I searched 12 crystals that contain cadmium for a Debye temperature of 319.02 K within 8.00 K. The Debye temperature of each candidate was computed individually with PET-OMAD-S in UPET 0.3.1. Earlier calculations give the volume per atom for every candidate, as shown below.

| candidate | structure | volume per atom (Å³) |
|---|---|---|
| ZnCd4Se5 | Cm | 26.878 |
| Cd4TeS3 | P-43m | 26.904 |
| Cd2SnS3 | P-3m1 | 20.951 |
| Ca2MgCd3Sb4 | Cm | 27.748 |
| Zn2Cd2TeSeS2 | P-42_1m | 24.763 |
| CdAg2GeTe4 | I-42m | 31.393 |
| MgCdGe2O6 | Pmn2_1 | 9.845 |
| ZrCdO3 | R-3 | 13.129 |
| ZnCdHgTe3 | Cm | 32.136 |
| MgZn2CdTe4 | Pm | 30.826 |
| TiCdP2 | R3m | 21.838 |
| GaCdPd10As2 | Pmmm | 15.471 |

Among crystals that contain cadmium, a larger volume per atom has mostly gone with a lower Debye temperature in earlier results. This guided the choice of candidates.

I began with Cd4TeS3, which gave 195.45 K.

With the result too low, a smaller volume per atom was called for, and Cd2SnS3 (20.951 Å³) came next, giving 268.47 K.

From the last two results, a linear estimate pointed to a volume per atom of about 16.830 Å³. Among the remaining candidates, GaCdPd10As2 was closest, with 15.471 Å³, and its result was 314.68 K.

The calculation for GaCdPd10As2 gave 314.68 K, which meets the target of 319.02 K.